The task: find the pressure at which the change in volume per atom of CuPd (CsCl type) comes to -5.53 %, within 0.20 %. The runs use PBEsol in VASP 6.6.1. Only a limited set of settings is available. It consists of 4, 8, 12 and 16 GPa.

At 4 GPa, the first run gives -2.04 %. At the end of the range, the first run gave a value that is too high. That leaves settings on one side only. Next is 8 GPa, which gives -3.85 %. A straight line through the last two runs reaches the target near 11.7 GPa. The closest available setting is 12 GPa. It gives -5.47 %. It meets the tolerance. In total the search took three runs.